Of 12 crystals of space group P6_3mc, the one whose maximum zone-centre phonon frequency without LO shift equals 180.4 cm⁻¹ to within 6.0 cm⁻¹ is to be identified. Calculations are done singly, with rVV10 using the unnamed code.

The volume per atom of each candidate is known from earlier calculations and is listed below.

```
candidate  volume per atom (Å³)
BiTeBr                    35.79
In2SeS                    29.13
ZnPbSe2                   28.30
BiTeF                     27.83
BiTeI                     39.22
MoTeSe                    23.78
GaInSe2                   28.23
BiTeCl                    33.60
MoTe2                     26.84
SnS2                      23.67
GaInS2                    24.84
ZnPbTe2                   34.29
```

For crystals of space group P6_3mc, previous results indicate that the maximum zone-centre phonon frequency without LO shift is mostly lower when the volume per atom is larger. This is used to order the candidates.

For BiTeF, the first candidate, the calculation gave 202.1 cm⁻¹. As the value is too high, the search moved to a larger volume per atom, choosing In2SeS (29.13 Å³). The calculation gave 256.3 cm⁻¹. The rule of thumb did not hold for In2SeS, whose result lies further from the target. The volume per atom alone is not decisive, so the search proceeds. As the value is too high, the search moved to a larger volume per atom, choosing BiTeBr (35.79 Å³). The calculation gave 157.1 cm⁻¹. The straight line through the two latest results met the target at a volume per atom of about 34.23 Å³, and ZnPbTe2, at 34.29 Å³, was the nearest candidate left. It gave 176.9 cm⁻¹. This identifies the crystal in question, and no further candidates were examined.